### Tuning the minimum direct gap of Zn4TeSe2S (P3m1) by thickness of a film with (11-20) faces

For Zn4TeSe2S (P3m1), the thickness of a film with (11-20) faces is varied until the minimum direct gap comes within 0.1 eV of 2.8 eV, with each setting calculated in GPAW at the PBE level. No setting other than 4.1, 6.1, 8.2 and 10.2 Å can be used in a run.

A first calculation at 8.2 Å yields 1.9 eV.

The result is too low, and one run does not show which way the setting should be changed. A second run is therefore made at 4.1 Å, giving 2.8 eV.

The search therefore ends, the target of 2.8 eV having been reached within the tolerance after two runs.